## Searching crystals of space group I4/mmm for a given longitudinal speed of sound

The task is to find, among 12 crystals of space group I4/mmm, a crystal whose longitudinal speed of sound is 5.959 km/s to within 0.060 km/s. I run MEAM calculations in LAMMPS for one candidate after another.

From earlier calculations I already know the mean nearest-neighbour distance of each candidate:

```
candidate,mean nearest-neighbour distance (Å)
Ni2Pd,2.5423
FeNi2,2.4741
FeCo8,2.4723
CoNi3,2.4956
FePd3,2.7052
FeCo2Ni2,2.4895
MnNi4,2.4934
V4Pd5,2.7014
AlPd8,2.6691
Co2Cu,2.5017
CoCu2,2.5446
Co4Pd,2.5170
```

I choose the next candidate using a trend from earlier results: in crystals of space group I4/mmm, a larger mean nearest-neighbour distance mostly comes with a lower longitudinal speed of sound. My first calculation is for FeNi2, and it gives 5.662 km/s. Too low, so the next candidate should have a smaller mean nearest-neighbour distance. I pick FeCo8, with 2.4723 Å, which gives 6.010 km/s. That matches the target of 5.959 km/s, and I stop after two runs.